We look for the pressure at which the volume per atom of AlIr (CsCl type) reaches 13.27 Å³, within 0.02 Å³, and answer this with r2SCAN calculations in GPAW. We restrict the search to 0, 2, 4 and 8 GPa, since the setup allows runs at these settings only.

At 0 GPa, the first calculation yields 13.48 Å³. The last run leaves the value too high. It is known that pressure lowers the volume per atom. Accordingly, the next run takes 2 GPa, giving 13.38 Å³. A straight line through the last two runs reaches the target at about 4.2 GPa. The nearest available setting is 4 GPa, and it gives 13.28 Å³. The result matches 13.27 Å³ within the tolerance, and the search stops after three runs.